The question here is at which pressure the volume per atom of ZnPbSeS (P3m1) reaches 26.5 Å³, within 0.2 Å³, and we answer it with PBE calculations in VASP. Runs are only possible at the following settings: 0, 2, 4 and 6 GPa.

Starting from 0 GPa, the result is 29.1 Å³. Our current value is too high. Physics points the way here: pressure lowers the volume per atom. Following that, we moved to 4 GPa and obtained 26.6 Å³. That is close enough to the target of 26.5 Å³, and no further runs are needed.